Which of 10 crystals that contain oxygen has a maximum zone-centre phonon frequency without LO shift of 835 cm⁻¹, within 20 cm⁻¹? We calculate the maximum zone-centre phonon frequency without LO shift for one candidate at a time, using PBEsol in the unnamed plane-wave code. We start from values found in earlier calculations. The following table gives the mean nearest-neighbour distance for each candidate.

| candidate | structure | mean nearest-neighbour distance (Å) |
|---|---|---|
| Ca4Bi2O | I4/mmm | 2.684 |
| La2SiGeO7 | Cm | 1.813 |
| LuScAl2O6 | I-42m | 1.927 |
| Sr2TiPbO6 | I4/m | 2.096 |
| RbNbO3 | P4mm | 2.079 |
| AlInO3 | R-3c | 1.943 |
| WSnO5 | Pmc2_1 | 1.850 |
| SrNb2PbO6 | P4/mmm | 2.174 |
| CrBiO3 | R32 | 2.068 |
| InHO2 | Pmn2_1 | 1.432 |

Among crystals that contain oxygen, a larger mean nearest-neighbour distance has mostly gone with a lower maximum zone-centre phonon frequency without LO shift in earlier results. This helps us decide which candidate to try.

We begin with InHO2. Its maximum zone-centre phonon frequency without LO shift comes out as 2098 cm⁻¹. That is too high, so next we pick a crystal with a larger mean nearest-neighbour distance: SrNb2PbO6, at 2.174 Å. It gives 638 cm⁻¹. A straight line through the last two results puts the target at a mean nearest-neighbour distance of about 2.074 Å. Of the crystals left, RbNbO3 comes nearest, with 2.079 Å. It gives 844 cm⁻¹. This is within the tolerance of the target, so this crystal is the one we were looking for.